**Searching among mercury-doped crystals for a given change in volume per atom**

Our task is to find, among 12 mercury-doped crystals, a crystal whose change in volume per atom is 1.28 %, within 0.10 %. Each candidate is calculated in turn with PBEsol, using the unnamed code.

Below is the distance to the site's neighbours of each candidate, taken from earlier calculations.

```
candidate,crystal structure,defect,mean distance to neighbours (Å)
ScTlS2,P6_3/mmc,"Hg-doped, +1% biaxial strain in the (0001) plane, cell of 32 atoms",2.69
InP,wurtzite,"Hg-doped, cell of 48 atoms",2.53
Ga4FeCo3,P4/mmm,"Hg-doped, cell of 32 atoms",2.64
Ga3InCu4O8,P2/m,"Hg-doped, cell of 32 atoms",2.10
NbAlO4,Pbcn,"Hg-doped, cell of 48 atoms",2.19
Al2Ga4As5N,Pm,"Hg-doped, cell of 24 atoms",2.54
AlGa2InSe6,R3,"Hg-doped, cell of 30 atoms",2.76
TiNbAl12W2,I4/mmm,"Hg-doped, cell of 32 atoms",2.83
ZnAg2SiS4,Pc,"Hg-doped, cell of 32 atoms",2.52
InNi,P6/mmm,"Hg-doped, cell of 36 atoms",2.62
LiGeBO4,I-4,"Hg-doped, −1.2% biaxial strain in the (001) plane, cell of 56 atoms",2.28
ScGaCu2O4,P-3m1,"Hg-doped, cell of 32 atoms",2.27
```

A useful guide comes from earlier results for mercury-doped crystals. Those with a larger distance to the site's neighbours mostly have a smaller change in volume per atom, so we pick candidates with this in mind. Starting with Hg-doped LiGeBO4, we obtain 2.39 %. The result is above the target. We therefore try Hg-doped ZnAg2SiS4, with a larger distance to the site's neighbours of 2.52 Å, and obtain 1.77 %. A linear estimate from the last two results points to a distance to the site's neighbours of about 2.71 Å. Of those left, Hg-doped ScTlS2 is nearest at 2.69 Å. It gives -0.57 %. A straight line through the last two results puts the target at a distance to the site's neighbours of about 2.56 Å. Among the crystals left, Hg-doped Al2Ga4As5N comes nearest, with 2.54 Å, and it gives 1.33 %. The result for Hg-doped Al2Ga4As5N, 1.33 %, meets the target. Four runs were needed in all.